We want to find the biaxial strain in the (001) plane at which TiO2 (I4_1/amd) has a band gap of 1.950 eV, allowing 0.010 eV either way. Each run is a calculation with PBE in GPAW 26.7.0. Runs are available at -1, 0, +1 and +2 % and at no other settings.

Starting at 0 %, the calculation returns 2.118 eV. That is too high. With one run we cannot yet tell which way to go, so we try +1 % next and get 2.030 eV.

A straight line through the last two runs reaches the target at about +1.9 %. The nearest available setting is +2 %, which gives 1.953 eV. We are now close enough to the target of 1.950 eV, and the search is complete after three runs.